Finding the pressure that gives Mg3Cd3Sb4 (P-42m) the wanted volume per atom

We want to find the pressure at which Mg3Cd3Sb4 (P-42m) has a volume per atom of 27.24 Å³, give or take 0.20 Å³. To find it, we run PBEsol in GPAW 26.7.0. We can only run the calculation at a fixed set of settings, namely 0, 1.5, 3 and 6 GPa.

We start at 6 GPa and get 26.07 Å³.

The value so far is too low. We know that pressure lowers the volume per atom, so the next setting should lie on the side that corrects this. That points to 1.5 GPa, which gives 28.16 Å³.

A straight line through the last two results hits the target at roughly 3.5 GPa. The nearest setting to that is 3 GPa, which gives 27.37 Å³.

This is close enough to the target of 27.24 Å³, and we can stop.